Screening of crystals of space group Cm that contain antimony by maximum zone-centre phonon frequency without LO shift

Among 11 crystals of space group Cm that contain antimony, a crystal with a maximum zone-centre phonon frequency without LO shift within 8 cm⁻¹ of 304 cm⁻¹ is sought. Each candidate is calculated in turn with PBE, using VASP 6.6.1.

Values of the bulk modulus for all candidates were available from earlier calculations and are collected below.

```
candidate    bulk modulus (GPa)
AlGa3Sb2As2                51.4
AlGa2InSb4                 43.0
GaIn4Sb5                   37.9
Al2InSb2As                 49.2
Al4SbAsP2                  68.3
In3SbAsP                   46.8
Ga3SbAsP                   58.0
AlIn4SbP4                  55.2
AlGaIn3Sb5                 40.4
Al2GaInSb4                 44.7
GaInSb2                    45.4
```

For crystals of space group Cm that contain antimony, earlier results indicate that the maximum zone-centre phonon frequency without LO shift is mostly higher where the bulk modulus is higher. The choice of candidates follows this. For the first candidate, Ga3SbAsP, the maximum zone-centre phonon frequency without LO shift comes out as 333 cm⁻¹. The value is too high, so we turn to AlIn4SbP4, whose bulk modulus is lower at 55.2 GPa. Its result is 399 cm⁻¹. AlIn4SbP4 does not follow the expected trend: its result moved away from the target. Other factors besides the bulk modulus matter, and further candidates are calculated. Being above the target, this calls for a lower bulk modulus. Al2GaInSb4, at 44.7 GPa, gives 300 cm⁻¹. This crystal satisfies the tolerance and is the one looked for, and the search concludes after three runs.